# Picking one of the crystals of four elements by its maximum zone-centre phonon frequency without LO shift

We have 10 crystals of four elements. We want one with a maximum zone-centre phonon frequency without LO shift of 274 cm⁻¹, give or take 20 cm⁻¹. Each candidate is calculated separately with SevenNet-0 in SevenNet 0.13.0.

The table below lists the bulk modulus for each candidate. These values come from earlier calculations.

| candidate | structure | bulk modulus (GPa) |
|---|---|---|
| AlGaIn2Sb4 | Cm | 39 |
| La2NbVO8 | I-4 | 112 |
| GaIn3Sb2P2 | R3m | 42 |
| Mg2Hg2Te3Se | Pm | 37 |
| BaHf2PbO6 | P4/mmm | 165 |
| HfV3CN3 | P4mm | 247 |
| Al6CoNiRu | P3m1 | 123 |
| CrW2MoN4 | P-3m1 | 385 |
| ZrTiVN3 | I4mm | 252 |
| Ga4InSb4P | Cm | 43 |

Earlier results give us a hint for crystals of four elements. Those with a higher bulk modulus mostly have a higher maximum zone-centre phonon frequency without LO shift as well. We let this guide the choice. The search begins with Al6CoNiRu. Its maximum zone-centre phonon frequency without LO shift is 297 cm⁻¹. Above target. We go to Ga4InSb4P, with its lower bulk modulus of 43 GPa, and get 298 cm⁻¹. The rule of thumb fails for Ga4InSb4P. Its result is further from the target. The bulk modulus is only part of the picture. To bring the value down, I go to a crystal with a lower bulk modulus: Mg2Hg2Te3Se (37 GPa). It gives 255 cm⁻¹. That result falls inside the tolerance. The search ends here with this crystal, after three runs.